# Finding a crystal with a given band gap among crystals that contain barium

We want a crystal among 12 crystals that contain barium whose band gap is 6.45 eV to within 0.20 eV. Each candidate is calculated separately with DD-RSH-CAM in VASP 6.6.1. The crystal structures had been relaxed with r2SCAN before these calculations.

The mean atomic mass of each candidate is already known:

| candidate | structure | mean atomic mass (u) |
|---|---|---|
| Ba2SeS | R-3m | 96.4 |
| BaZrO3 | cubic perovskite | 55.3 |
| BaHfN2O8 | P-3m1 | 39.3 |
| Ba2ZrTiO6 | Fm-3m | 51.0 |
| Ba2Na4SrCaBi4 | C2/m | 110.9 |
| BaHfAs2O8 | P-3m1 | 49.5 |
| Ba3P2O8 | R-3m | 46.3 |
| Ba2SnO4 | I4/mmm | 65.3 |
| Ba3As2O8 | R-3m | 53.1 |
| Ba2SrCaO8 | Immm | 44.2 |
| Ba3HfSnO7 | I4mm | 68.4 |
| Ba3Ta2O8 | R-3m | 69.4 |

Earlier results for crystals that contain barium show that those with a higher mean atomic mass mostly have a smaller band gap. This guides the choice.

1. For Ba2SnO4, the first candidate, the calculated band gap is 5.73 eV.
2. Since the value falls short of the target, we pick BaZrO3, with a lower mean atomic mass of 55.3 u. Its result is 5.91 eV.
3. This is too low, so the next candidate has a lower mean atomic mass: Ba2ZrTiO6, at 51.0 u. It gives 4.99 eV.
4. Contrary to what its mean atomic mass suggests, the value for Ba2ZrTiO6 moved away from the target. Factors other than the mean atomic mass matter, and the search goes on. Since the value falls short of the target, we pick BaHfN2O8, with a lower mean atomic mass of 39.3 u. Its result is 7.12 eV.
5. Drawing a straight line through the last two points gives a mean atomic mass of about 43.0 u for the target. Ba2SrCaO8, with 44.2 u, is the nearest remaining candidate and gives 6.43 eV.

With this result, the crystal fits the target of 6.45 eV, and no further candidates are needed. The search took five runs.